Here the search runs over 17 crystals that contain zinc: the aim is a band gap of 1.94 eV, within 0.10 eV, and each candidate is calculated on its own with revPBE in SIESTA 5.4.2. The structures used here come from an earlier relaxation with PBEsol, a different method from the one used for the values.

For every candidate, the mean atomic mass is known in advance:

\begin{tabular}{lr}
\hline
candidate & mean atomic mass (u) \\
\hline
Zn3AlInO6 (R3m) & 39.4 \\
Zn4CdS5 (R3m) & 53.4 \\
Mn2ZnAl (P4/mmm) & 50.6 \\
Cs6ZnCoCl10 (I-42m) & 70.9 \\
Zn2Pb2Te2SeS (P3m1) & 113.9 \\
Mg2ZnPd (P4/mmm) & 55.1 \\
Ca3Zn4Sb4 (Immm) & 79.0 \\
ZnGeN2 (Pna2\_1) & 41.5 \\
ZnAu (CsCl type) & 131.2 \\
Lu6ZnInC2 (P4/mmm) & 125.4 \\
MgZnGa4O8 (F-43m) & 35.5 \\
ZnIn2Se4 (Aem2) & 87.3 \\
ScZnAlO4 (R3m) & 28.8 \\
ZnHgTeSe (R3m) & 118.1 \\
ZrZnO3 (R3c) & 40.9 \\
LaZnSn (Ima2) & 107.7 \\
Zn2Cd2Te2SeS (P3m1) & 90.2 \\
\hline
\end{tabular}

For crystals that contain zinc, past results indicate that the mean atomic mass and the band gap tend to move in opposite directions. A higher mean atomic mass therefore points to a smaller band gap, which informs the next choice.

1. For ZnHgTeSe, the first crystal calculated, the band gap is 0.17 eV.
2. To bring the value up, the next choice has a lower mean atomic mass: Cs6ZnCoCl10, at 70.9 u, giving 1.18 eV.
3. Joining the last two results with a straight line gives a mean atomic mass of about 35.4 u for the target, and among the remaining crystals MgZnGa4O8 (35.5 u) lies nearest. Its result is 3.06 eV.
4. From the last two results, the linear estimate is a mean atomic mass of about 56.6 u. Mg2ZnPd comes nearest among those not yet tried, with 55.1 u, and gives 0.00 eV.
5. A linear estimate from the two latest results places the target at about 42.7 u in mean atomic mass. ZnGeN2, at 41.5 u, is the closest remaining candidate, giving 1.99 eV.

This crystal is the one the search set out to find.